We sought the pressure at which the minimum direct gap of Zn4TeSe2S (Pmm2) reaches 1.58 eV, within 0.01 eV, using r2SCAN calculations in GPAW 26.7.0. Prior to these calculations, all structures were relaxed with PBEsol. Within this study, runs can be made at 0, 1, 2 and 4 GPa and at no other setting.

Starting from 4 GPa, we obtain 1.80 eV. 2 GPa was tried next, because the first run, made at the end of the range of settings, gave a value that was too high and left candidates on one side only. It gave 1.70 eV. The linear estimate from the last two runs is about -0.4 GPa. Choosing the nearest setting, 0 GPa, gives 1.58 eV. The result agrees with the target of 1.58 eV within the tolerance, so the search stopped here.